Picking a crystal by its mean nearest-neighbour distance: a look at crystals that contain lithium

Out of 13 crystals that contain lithium, which one comes to a mean nearest-neighbour distance of 2.83 Å, within 0.04 Å? We check the candidates one after another with MACE-MPA-0 in MACE.

The mean atomic mass of every candidate is already known:

```
candidate       structure  mean atomic mass (u)
Li8Te3O             Pm-3m                 37.86
Li3Sb              P4/mmm                 35.65
NaLiTi4O6           P-3m1                 26.45
Li2AgBi             F-43m                 82.68
LiMg2Ag3            P-3m1                 63.19
SrLi2TaNbO7        P4/nmm                 40.61
LiCrAsBr             P3m1                 53.44
Li3NbV3O8            R-3m                 26.30
Li3ICl2            I4/mmm                 36.44
LiMg2InS4           I-42m                 37.33
Li4AlGa3O8             C2                 24.49
CaLiBi       half-Heusler                 85.33
LiLa5Si4             Amm2                 81.38
```

Previous results give us a rule of thumb for crystals that contain lithium. When their mean atomic mass is higher, their mean nearest-neighbour distance is mostly larger too, and this guides the choice.

We start with CaLiBi, which comes out at 3.11 Å.

That is too high, so the next pick has a lower mean atomic mass: LiMg2Ag3, at 63.19 u. It gives 2.83 Å.

This crystal fits the target of 2.83 Å, and the search ends here.